**Biaxial strain in the (0001) plane needed for a chosen volume per atom in Si5Sn (P3m1)**

At which biaxial strain in the (0001) plane does the volume per atom of Si5Sn (P3m1) reach 23.418 Å³, within 0.030 Å³? We answer this with GFN1-xTB calculations in tblite. The available settings are -1, -0.5, 0, +0.5 and +1 %. No other settings can be run.

A first calculation at +1 % returns 23.745 Å³.

So far the result is too high. We know that stretching a crystal usually gives it more volume. This points to +0.5 %, which gives 23.574 Å³.

A linear estimate from the last two runs points to about +0.04 %. We run the nearest setting, 0 %, and get 23.407 Å³.

This lies within the tolerance of the target. The search took three runs.